### Matching a target mean nearest-neighbour distance within crystals of space group R-3m

Which of 13 crystals of space group R-3m has a mean nearest-neighbour distance of 2.806 Å, within 0.030 Å? I calculate the mean nearest-neighbour distance one candidate at a time with LDA in SIESTA 5.4.2. Each candidate's mean atomic mass is known in advance. The table gives it.

| candidate | mean atomic mass (u) |
|---|---|
| Al4NiRhMo2 | 57.68 |
| CuPdO2 | 50.49 |
| HgSnS2 | 95.86 |
| NbAl | 59.94 |
| HgPb3S4 | 118.80 |
| TiPt | 121.47 |
| Sc2CN | 28.98 |
| AlAuI4 | 121.93 |
| TiMo3N4 | 48.97 |
| Sc3AlN4 | 27.23 |
| As4Te3 | 97.50 |
| InPbTe | 149.87 |
| Al4AgPtRu2 | 76.63 |

For crystals of space group R-3m, earlier results show mean atomic mass and mean nearest-neighbour distance mostly rising together: a higher mean atomic mass usually means a larger mean nearest-neighbour distance. I pick candidates accordingly. My first run is for CuPdO2. The mean nearest-neighbour distance is 1.932 Å. Too low. I pick InPbTe, with a higher mean atomic mass of 149.87 u, and get 2.868 Å. Above the target, so the next candidate should have a lower mean atomic mass. AlAuI4, at 121.93 u, gives 2.883 Å. Contrary to the rule of thumb, the result for AlAuI4 drifted away from the target. The mean atomic mass is not the only factor. With the result above the target, HgPb3S4 is calculated next, as its mean atomic mass of 118.80 u is lower. This yields 2.858 Å. Too high. I pick As4Te3, with a lower mean atomic mass of 97.50 u, and get 2.793 Å. This crystal meets the target, which ends the search after five runs.